A crystal with the wanted minimum direct gap among crystals that contain arsenic

Which of these 13 crystals that contain arsenic has a minimum direct gap of 1.16 eV, within 0.06 eV? The minimum direct gap is calculated with r2SCAN+D3(BJ) in the unnamed code, one candidate at a time.

The formation energy of every candidate is already known from earlier calculations:

| candidate | structure | formation energy (eV/atom) |
|---|---|---|
| In2AsP | P-4m2 | -0.360 |
| Al2AsP | P-4m2 | -0.660 |
| In5AsP3N | Imm2 | -0.228 |
| GaB3AsN3 | Pmm2 | -0.254 |
| Ga4AsP3 | Cm | -0.499 |
| As3PSe6 | Pm | -0.070 |
| Al3Ga2As5 | R3m | -0.539 |
| AlB3AsN3 | Pmm2 | -0.449 |
| In5AsP4 | Imm2 | -0.363 |
| In4AsP3 | Cm | -0.363 |
| Ga6AsN5 | P31m | -0.502 |
| CaBiAsO6 | P312 | -1.718 |
| In7As6P | R3 | -0.369 |

For crystals that contain arsenic, earlier results point to a rule: a higher formation energy usually means a smaller minimum direct gap. That guides the choice of candidates.

1. First up is As3PSe6. Its minimum direct gap comes out at 0.34 eV.
2. Since that is too low, we pick Al3Ga2As5, whose formation energy is lower at -0.539 eV/atom. Its result is 1.56 eV.
3. The last two results, joined by a straight line, point to a formation energy near -0.385 eV/atom. Of the remaining crystals, In7As6P fits best (-0.369 eV/atom). Its result is 0.29 eV.
4. From the last two results, a straight line suggests a formation energy of roughly -0.485 eV/atom. We try Ga4AsP3 (-0.499 eV/atom), the nearest remaining, and get 1.83 eV.
5. Drawing a straight line through the last two points, the target should sit near a formation energy of -0.442 eV/atom. AlB3AsN3 is nearest among those left, with -0.449 eV/atom, and comes out at 1.14 eV.

That fits, so the search stops with this crystal.